This search runs through 15 crystals of four elements one at a time, calculating the band gap with r2SCAN+D3(BJ) in GPAW, until one gives 2.19 eV within 0.20 eV. The crystal structures were relaxed beforehand with PBEsol.

The following table gives the mean atomic mass of each candidate, known before the search.

| candidate | mean atomic mass (u) |
|---|---|
| AlInAsP (Pmn2_1) | 62 |
| GaInSbAs (Pmm2) | 95 |
| AlGaInAs3 (P3m1) | 73 |
| Cd3BiAs2P (P-6m2) | 104 |
| NaLi3C2O6 (C2/m) | 14 |
| K2CdCl2F2 (I4/mmm) | 43 |
| AlGaIn2O6 (P-6m2) | 42 |
| MgZnBiI (P3m1) | 106 |
| Al3GaAs2N2 (P-4m2) | 41 |
| CuAgAuSn (P3m1) | 122 |
| Al3Ga3As4P2 (Cm) | 54 |
| MgZnCd2S4 (P3m1) | 55 |
| Ba2NaBrO6 (Fm-3m) | 47 |
| In3SbAsP (Cm) | 95 |
| AlGaInN3 (P2_1) | 42 |

The search is guided by earlier results for crystals of four elements, in which a higher mean atomic mass mostly came with a smaller band gap.

Run 1: MgZnBiI, with a band gap of 0.00 eV. Since the value is below the target, the search moves to a lower mean atomic mass. MgZnCd2S4, at 55 u, yields 2.14 eV. The crystal meets the criterion, so no further candidate is needed. Total: two runs.